Finding a crystal with a set formation energy among crystals of four elements

Goal: find, among 11 crystals of four elements, a crystal whose formation energy is -0.923 eV/atom give or take 0.070 eV/atom. Method: PBEsol, code: VASP 6.6.1, one crystal per run. Before starting, it helps to have the mean nearest-neighbour distance of each candidate at hand. These values come from earlier calculations:

| candidate | structure | mean nearest-neighbour distance (Å) |
|---|---|---|
| SiGeSn2O8 | I-4m2 | 1.762 |
| Al4BSbAs4 | Imm2 | 2.333 |
| Ni2PtSi2Ge | Pmm2 | 2.321 |
| ScGaCu2O4 | P-31m | 1.885 |
| Sr2MgPdO4 | P4/mmm | 2.078 |
| Ba2CaTa3O9 | P-3m1 | 2.188 |
| Si6GeSn4C | Pmn2_1 | 2.337 |
| Ca4AsPO | I4mm | 2.533 |
| EuInCdPd | F-43m | 3.040 |
| Li2NbBiSe6 | R-3 | 2.596 |
| Al4Bi2SbAs | P-4m2 | 2.630 |

Among crystals of four elements, a larger mean nearest-neighbour distance mostly goes with a higher formation energy, according to earlier results. This tells us where to look first.

For Ca4AsPO, the first candidate, the formation energy is -1.745 eV/atom. That is too low, so next we take a crystal with a larger mean nearest-neighbour distance: Al4Bi2SbAs, whose mean nearest-neighbour distance is 2.630 Å. It gives -0.045 eV/atom. A linear estimate from the last two results points to a mean nearest-neighbour distance of about 2.580 Å. The closest remaining candidate is Li2NbBiSe6, at 2.596 Å. It gives -0.504 eV/atom. This search ended without a match. Going by the results so far and the rule that guided the search, the crystal we want should have a mean nearest-neighbour distance between 2.533 Å and 2.596 Å, but none of the candidates we have not yet tried falls in that range. The closest we came was Li2NbBiSe6, at -0.504 eV/atom.